PET-OMat-S+D3(BJ) calculations in UPET locate the strain along [100] under uniaxial stress that gives ScAlO3 (C2/m) a volume per atom of 11.18 Å³, within 0.01 Å³. The setup permits calculations at -2.25, -1.5, -0.75 and 0 % and at no other settings.

The search begins at −1.5 %, which gives 11.22 Å³. The current result is too high, and stretching a crystal usually gives it more volume. The search therefore tries −2.25 % next and obtains 11.18 Å³. The result lies within the tolerance, which ends the search after two runs.